This search covers 10 crystals that contain silicon. The aim is a density of 8.287 g/cm³, within 0.200 g/cm³, calculated with PBEsol in GPAW 26.7.0, one crystal after another.

The table below gives the mean atomic mass, known in advance, for each candidate.

| candidate | structure | mean atomic mass (u) |
|---|---|---|
| Hf4Ta5NbSi6 | P3 | 118 |
| Si3Pb3N8 | R3 | 58 |
| NiIrSi | half-Heusler | 93 |
| CeAlSi | I4_1md | 65 |
| Hf2NbNiSi4 | Pm | 78 |
| W3Si4Ge2 | C2/m | 90 |
| TaSi2 | P6/mmm | 79 |
| HfTiSi2Ge2 | F222 | 71 |
| NiPdSi2 | Pmc2_1 | 55 |
| Si4SnC | Cm | 41 |

The choice follows a trend from earlier results: in crystals that contain silicon, the mean atomic mass and density mostly rise together, so a higher mean atomic mass points to a higher density.

NiPdSi2 goes first, with a density of 6.944 g/cm³. The result lies below the target. Next is HfTiSi2Ge2, whose mean atomic mass is higher (71 u), and it yields 7.555 g/cm³. The linear estimate from the last two results points to a mean atomic mass near 90 u. The closest remaining candidate is W3Si4Ge2, at 90 u. Result: 10.725 g/cm³. Linear estimate: a mean atomic mass of about 75 u. Nearest remaining candidate: Hf2NbNiSi4 (78 u). Result: 8.340 g/cm³. That matches 8.287 g/cm³, and the search ends with this crystal after four runs.